## Strain along [11-20] under uniaxial stress as a route to a target volume per atom in AlCuAg2 (P3m1)

At which strain along [11-20] under uniaxial stress does the volume per atom of AlCuAg2 (P3m1) reach 15.314 Å³, within 0.009 Å³? Calculations with PET-MAD-S 1.6 in UPET 0.3.1 answer this. Only -1.6, -0.8, 0, +0.8 and +1.6 % are possible as settings for the runs.

A first run at 0 % gives 15.411 Å³. So far the result is too high. It is known that stretching a crystal usually gives it more volume. This points to -1.6 % as the next setting, which gives 15.319 Å³. With 15.319 Å³ at -1.6 %, the target of 15.314 Å³ is met. In total, two runs were made.